Dependence of the lattice parameter c of ZnCu2GeTe4 (I-4) on share of Te replaced by Se

At which share of Te replaced by Se does the lattice parameter c of ZnCu2GeTe4 (I-4) equal 11.1262 Å, within 0.0400 Å? The question is answered by HSE06 calculations in the unnamed code. The setting can take only the values 0, 25, 50, 75 and 100 %, and no others are available for calculation.

At 0 %, the first run yields 12.0096 Å.

At the limit of the range the value obtained was higher than required. The search therefore moves inward to 50 %, for which the calculation gives 11.5610 Å.

A straight line through the last two runs reaches the target at about 98 %. The nearest available setting, 100 %, gives 11.1249 Å.

As this is within the tolerance of the target value, no further runs were made. The search required three runs.